For LaClO (P4/nmm), we search for the share of La replaced by Lu that gives a maximum zone-centre vibration frequency of 543.07 cm⁻¹ within 7.00 cm⁻¹. The calculations use PBE in VASP. Calculations are possible at 0, 25, 50, 75 and 100 % and at no intermediate or further settings.

Our first run uses 75 % and returns 606.92 cm⁻¹. To find the direction from a value that is too high, we add a run at 100 %, which yields 637.54 cm⁻¹. A straight line through the last two runs reaches the target at about 23 %. The nearest available setting is 25 %, and it gives 540.24 cm⁻¹. With this value inside the tolerance, no further run is needed.